**Finding the biaxial strain in the (0001) plane that gives GeSn4Te2S3 (R3m) a target mean nearest-neighbour distance**

Goal: a mean nearest-neighbour distance of 2.9115 Å (tolerance 0.0020 Å) for GeSn4Te2S3 (R3m), by adjusting the biaxial strain in the (0001) plane. Method: PBE in CP2K. My runs are restricted to a fixed set of settings, namely -1, -0.5, 0, +0.5 and +1 %.

Starting point: 0 %, result 2.8946 Å. At this point the result is too low. I know that stretching a crystal usually moves its atoms apart, so the next setting to try is +0.5 %. It gave 2.9031 Å. From a straight line through the last two runs I expected the target near +0.99 %. The run at +1 %, the nearest setting, gave 2.9121 Å. The result lies within the tolerance of the target, so no further runs are needed.

The following table gives each run I performed, in the order in which it was done.

```
strain (%),mean nearest-neighbour distance (Å)
0,2.8946
0.5,2.9031
1,2.9121
```